# A survey of point defects in crystals that contain chlorine for a target substitution energy

To identify, among 14 point defects in crystals that contain chlorine, a crystal with a substitution energy of 0.893 eV to within 0.100 eV, PBE+D3(BJ) calculations in VASP are carried out for one candidate after another. The table below lists the distance to the site's neighbours of each candidate, taken from calculations carried out previously.

| candidate | crystal structure | defect | mean distance to neighbours (Å) |
|---|---|---|---|
| MgCl2 | CdI2 type | Au-doped, cell of 27 atoms | 2.6160 |
| Ti2BrN2Cl | R3m | Te-doped, cell of 24 atoms | 3.0512 |
| SiPCl | Cc | Se-doped, cell of 30 atoms | 2.2770 |
| Bi2BrClO2 | Imma | Pb-doped, cell of 24 atoms | 2.4190 |
| HfCl4 | P2/c | Se-doped, cell of 30 atoms | 2.7117 |
| ZrCl3 | P6_3/mcm | Ta-doped, cell of 24 atoms | 2.4805 |
| WMoP2Cl2 | P3m1 | O-doped, cell of 24 atoms | 2.0441 |
| ZrNCl | R-3m | Se-doped, cell of 24 atoms | 2.9987 |
| TaAsCl | P-6m2 | Se-doped, cell of 24 atoms | 2.5696 |
| BiSCl | Pnma | Sb-doped, cell of 24 atoms | 2.9984 |
| Al2Cu2Bi2S3Cl8 | P6_3/m | Sb-doped, cell of 34 atoms | 2.6065 |
| CdCl2 | R-3m | Al-doped, cell of 36 atoms | 2.3568 |
| Cu2BrCl | P4_2cm | Ag-doped, cell of 32 atoms | 2.4766 |
| MgCdCl4 | C2/m | Li-doped, cell of 36 atoms | 2.5603 |

Earlier results for point defects in crystals that contain chlorine show that those with a larger distance to the site's neighbours mostly have a higher substitution energy, and this guides the choice of candidate.

For Se-doped ZrNCl, the first crystal calculated, the substitution energy is 2.900 eV. Being too high, the result points towards a smaller distance to the site's neighbours. The choice falls on Au-doped MgCl2 (2.6160 Å), which gives 5.827 eV. Against expectation, Au-doped MgCl2 lies further from the target than before, which shows that the distance to the site's neighbours alone does not decide the outcome. We proceed with the search. The next candidate, O-doped WMoP2Cl2, has a smaller distance to the site's neighbours, namely 2.0441 Å, since the last result was too high. Its value is -1.393 eV. The two most recent results, taken as lying on a straight line, indicate a distance to the site's neighbours of approximately 2.2252 Å. Se-doped SiPCl, with 2.2770 Å, is closest to this and yields 0.878 eV. This is the crystal that was sought, and the search ends after four runs.